The task: find, among 9 crystals of the CsCl type, a crystal whose density of states near the Fermi level is 1.7 states/eV per atom, within 0.1 states/eV per atom. Each candidate gets its own LDA calculation in VASP 6.6.1. Before these calculations, we relax the crystal structures with PBEsol. Below we list the mean atomic mass of the candidates, known beforehand.

| candidate | mean atomic mass (u) |
|---|---|
| FeCo | 57.4 |
| ZrCu | 77.4 |
| VFe | 53.4 |
| TiRu | 74.5 |
| TiAu | 122.4 |
| MnW | 119.4 |
| FeRh | 79.4 |
| ScAg | 76.4 |
| AlGa | 48.4 |

Earlier results for crystals of the CsCl type show that those with a higher mean atomic mass mostly have a higher density of states near the Fermi level. We use this to guide the choice. We begin the search with MnW and obtain 1.5 states/eV per atom. Too low. A higher mean atomic mass should help, so we try TiAu (122.4 u) and get 1.7 states/eV per atom. This crystal meets the requirement, and we end the search.